Our aim was to find a candidate among 15 crystals of the NiAs type with a density within 0.2 g/cm³ of 6.9 g/cm³. The calculations were done one crystal at a time in VASP with PBEsol. For every candidate the mean atomic mass is already known, and we list it here.

| candidate | mean atomic mass (u) |
|---|---|
| NiTe | 93.15 |
| NaBi | 115.98 |
| LuTe | 151.28 |
| MnN | 34.47 |
| InSn | 116.76 |
| NbRu | 96.99 |
| NbCu | 78.23 |
| BiAs | 141.95 |
| LiBr | 43.42 |
| LaP | 84.94 |
| SbTe | 124.68 |
| NbSe | 85.94 |
| HgS | 116.33 |
| VO | 33.47 |
| MnBi | 131.96 |

Earlier results for crystals of the NiAs type show that those with a higher mean atomic mass mostly have a higher density. We used this to guide which candidate to try.

1. The first candidate is VO, and its density comes out as 6.5 g/cm³.
2. The value is below the target, so we picked LiBr, which has a higher mean atomic mass (43.42 u). Its result is 3.7 g/cm³.
3. With LiBr the value moved the wrong way, even though the rule of thumb said otherwise. The mean atomic mass alone does not settle it, so we went on. Since we are below the target, we move to a higher mean atomic mass. The candidate is NaBi (115.98 u), and it gives 6.5 g/cm³.
4. A linear estimate based on the last two results gives a mean atomic mass of about 126.35 u. Of the remaining crystals, SbTe is closest at 124.68 u, and its result is 7.0 g/cm³.

This crystal fits the target of 6.9 g/cm³, and the search ends after four runs.